We want to find, among 9 crystals with the wurtzite structure, a crystal whose maximum zone-centre phonon frequency without LO shift is 817 cm⁻¹, allowing 20 cm⁻¹. The maximum zone-centre phonon frequency without LO shift is calculated for one candidate after another with PBE in SIESTA. Before choosing, we list the volume per atom of each candidate, which earlier calculations have already provided.

```
candidate  volume per atom (Å³)
BP                       12.017
GaP                      21.275
GaN                      11.862
CdO                      17.050
SiC                      10.653
MgO                      12.370
AlP                      21.161
BN                        6.003
MgTe                     35.114
```

In earlier results for crystals with the wurtzite structure, the volume per atom and the maximum zone-centre phonon frequency without LO shift mostly move in opposite directions: a larger volume per atom tends to come with a lower maximum zone-centre phonon frequency without LO shift. This informs which candidate we take.

For MgO, the first candidate, the maximum zone-centre phonon frequency without LO shift is 513 cm⁻¹.

Since the value is too low, we pick a candidate with a smaller volume per atom. That is BN, at 6.003 Å³, which yields 1119 cm⁻¹.

If we draw a straight line through the last two results, the target falls at a volume per atom of roughly 9.176 Å³. The closest candidate left is SiC, at 10.653 Å³, which yields 827 cm⁻¹.

This is the crystal we were looking for, and the search ends here.